The question for ZrTi2N3 (I4/mmm) is which strain along [110] under uniaxial stress puts its volume per atom at 10.48 Å³, allowing 0.01 Å³ either way. We find out with r2SCAN calculations in VASP. The settings available for the runs were -2.25, -1.5, -0.75 and 0 %, and no others.

The search begins at 0 %, with a result of 10.53 Å³. The value so far is too high. Since stretching a crystal usually gives it more volume, the next setting should lie on the side that corrects this, so we try -1.5 %, which gives 10.44 Å³. A straight line through the last two runs reaches the target at about -0.83 %. The nearest available setting is -0.75 %, which gives 10.48 Å³. With this result inside the tolerance, we can stop the search.